## Searching crystals that contain lanthanum for a target density of states near the Fermi level

Among 9 crystals that contain lanthanum, we want one whose density of states near the Fermi level comes to 0.60 states/eV per atom, within 0.03 states/eV per atom. Calculations run one candidate at a time with PBE in SIESTA.

For each candidate, the volume per atom from earlier calculations is as follows.

| candidate | volume per atom (Å³) |
|---|---|
| Li2La (P6/mmm) | 26.847 |
| LaAl2Ge2 (P-3m1) | 23.017 |
| La3Si2 (P4/mbm) | 28.236 |
| La2AgPtGe2 (P-6m2) | 23.559 |
| NaLaBi (I4/mmm) | 36.523 |
| Li2LaSn (Heusler) | 22.012 |
| La2Al3Pb (Pmm2) | 26.852 |
| LaC2 (I4/mmm) | 17.104 |
| LaZrHf2 (Pmm2) | 25.533 |

Earlier results for crystals that contain lanthanum show that those with a larger volume per atom mostly have a higher density of states near the Fermi level, which helps choose where to look next.

We start with LaAl2Ge2, which gives a density of states near the Fermi level of 0.37 states/eV per atom.

Below the target. Li2La has a larger volume per atom, 26.847 Å³, and gives 1.02 states/eV per atom.

From a straight line through the last two results, the target lies at a volume per atom of about 24.372 Å³. The best match left is La2AgPtGe2, with 23.559 Å³, and it gives 0.59 states/eV per atom.

With that, the crystal we were after is found, after three runs.